The candidates are 13 crystals with the antifluorite structure. The goal is a maximum zone-centre phonon frequency without LO shift of 291.4 cm⁻¹, within 10.0 cm⁻¹. We calculate the maximum zone-centre phonon frequency without LO shift of one candidate after another, with LDA in VASP. Earlier calculations give the volume per atom of each candidate. The table lists them.

```
candidate  volume per atom (Å³)
Rb2S                     35.621
Li2S                     14.418
K2S                      31.109
Be2Si                    11.877
Al2Cu                    15.287
K2O                      19.857
V2Co                     13.310
In2Pt                    21.055
K2Se                     34.690
In2Au                    22.581
Li2O                      7.610
Mg2Sn                    24.703
Ag2S                     18.167
```

The rule for crystals with the antifluorite structure is simple. A larger volume per atom mostly comes with a lower maximum zone-centre phonon frequency without LO shift. So volume per atom guides the search.

Start with Mg2Sn. The result is 221.2 cm⁻¹. Too low. Next is K2O, whose volume per atom is smaller (19.857 Å³). The result is 233.0 cm⁻¹. Below the target. The next candidate, Al2Cu, has a smaller volume per atom of 15.287 Å³. It gives 293.2 cm⁻¹. The result meets 291.4 cm⁻¹. This is the crystal we sought, found after three runs.